Goal: find the share of Rb replaced by Na at which the density of RbMgF3 (cubic perovskite) reaches 3.14 g/cm³, within 0.06 g/cm³. Calculations with SevenNet-0 in SevenNet are used to answer this. We can run at 0, 25, 50, 75 and 100 %, with nothing in between.

First run at 50 %: 3.40 g/cm³. That is too high, and one run does not show which way to move, so a second run goes at 75 %. It gives 3.11 g/cm³. That is within tolerance, so the search stops here. Exactly 3.14 g/cm³ would correspond to about 72.4 %, interpolated between runs.